## Which of the crystals of space group P6_222 has the wanted density?

Using CP2K 2026.2 with PBE, candidates from 11 crystals of space group P6_222 are calculated one by one until the density matches 9.855 g/cm³ within 0.300 g/cm³.

Known in advance is the mean atomic mass of each candidate, as listed here:

| candidate | mean atomic mass (u) |
|---|---|
| SiO2 | 20 |
| GeO2 | 35 |
| CO2 | 15 |
| SnO2 | 50 |
| SnSe2 | 92 |
| TaGe2 | 109 |
| LaAl2B | 51 |
| TiO2 | 27 |
| HfSn2 | 139 |
| MoSi2 | 51 |
| HfO2 | 70 |

The choice is guided by earlier results for crystals of space group P6_222, where a higher density is mostly found together with a higher mean atomic mass.

Starting with SnO2, the result is 3.587 g/cm³.

Since the result is too low, we pick a crystal with a higher mean atomic mass, namely HfSn2 (139 u), and get 9.926 g/cm³.

That is within the tolerance, so this crystal is the answer, found after two runs.